Problem: determine the share of Bi replaced by Sb that gives InBi (P4/nmm) a volume per atom of 28.56 Å³ ± 0.08 Å³. Method: LDA, as run in VASP. Only the settings 0, 25, 50, 75 and 100 % can be computed.

We begin at 75 %, which yields 27.44 Å³. With the value below the target and no trend yet known, the next run is at 100 %. It yields 26.97 Å³. A straight line through the last two runs reaches the target at about 15 %. The nearest available setting is 25 %, which gives 28.25 Å³. A linear estimate gives about 7 %. The next run uses the nearest available setting, 0 %, and yields 28.62 Å³. This meets the target of 28.56 Å³ within the tolerance. The search is complete.